This section determines the strain along [100] under uniaxial stress required for LiAgF4 (P2_1/c) to reach a volume per atom of 13.560 Å³ within 0.020 Å³. All runs were performed in the unnamed plane-wave code at the PBEsol level. Only the settings 0, +1.5, +3 and +4.5 % can be used for the runs.

The first run, at 0 %, gave 13.388 Å³. As the result is too low and stretching a crystal usually gives it more volume, the search was moved accordingly. With +1.5 %, 13.448 Å³ was obtained.

A straight line through the last two runs reaches the target at about +4.3 %. The nearest available setting, +4.5 %, gave 13.588 Å³. Since the target is bracketed by the runs at +1.5 % and +4.5 %, the next run was placed at +3 %, giving 13.509 Å³. Between +3 % and +4.5 %, two adjacent settings, the target of 13.560 Å³ is crossed, but neither result is close enough to it. The nearest value is 13.588 Å³, for +4.5 %. By linear interpolation, the target would be reached at about +4.0 %.